Dependence of the minimum direct gap of HfS2 (CdI2 type) on the strain along [1-100] under uniaxial stress and choice of a working point

We look for the strain along [1-100] under uniaxial stress that brings the minimum direct gap of HfS2 (CdI2 type) to 1.923 eV within 0.009 eV, calculating with LDA in PySCF 2.15.1. All calculations start from structures that were relaxed earlier with r2SCAN+D3(BJ). Calculations are available only at the following settings: 0, +1, +2 and +3 %.

We begin at +3 %, which yields 1.747 eV.

At the outer end of the range, the first run fell short of the target. This leaves one direction open, and the protocol continues with +1 %. The value obtained there is 1.899 eV.

The last step went the right way but not far enough, so the next run is at 0 %, further on. It gives 1.924 eV.

The deviation from the target is now within the tolerance. The search therefore ends after three runs.

For reference, every run from the steps above is collected here in the order it was made.

| strain (%) | minimum direct gap (eV) |
|---|---|
| 3 | 1.747 |
| 1 | 1.899 |
| 0 | 1.924 |